## Target maximum zone-centre phonon frequency without LO shift among crystals that contain selenium

Calculations with PBE+D3(BJ) in the unnamed code were made, one candidate at a time, to find which of 9 crystals that contain selenium had a maximum zone-centre phonon frequency without LO shift of 302 cm⁻¹ within 6 cm⁻¹. For each candidate the bulk modulus was known from earlier calculations, as listed in the following table.

| candidate | bulk modulus (GPa) |
|---|---|
| HfTaSe4 (P-6m2) | 46 |
| Mo4Te3Se4S (P3m1) | 53 |
| WSeS (P-6m2) | 62 |
| GeSn2Se6 (P-31m) | 35 |
| NbSe2 (CdI2 type) | 51 |
| TaMoSe4 (P-6m2) | 53 |
| GaSe (P6_3/mmc) | 31 |
| NbWSeS3 (P3m1) | 59 |
| Ga2SeS (P-3m1) | 33 |

Previous results for crystals that contain selenium indicated that the maximum zone-centre phonon frequency without LO shift mostly rose with the bulk modulus, those with a higher bulk modulus having a higher maximum zone-centre phonon frequency without LO shift. The search followed this. The first candidate was Mo4Te3Se4S, with a maximum zone-centre phonon frequency without LO shift of 406 cm⁻¹. Being too high, the result pointed to a lower bulk modulus. Ga2SeS (33 GPa) was calculated next and gave 335 cm⁻¹. Since the value exceeded the target, GaSe, with its lower bulk modulus of 31 GPa, was taken next, giving 303 cm⁻¹. Its result matched 302 cm⁻¹ within the tolerance, which made it the crystal looked for.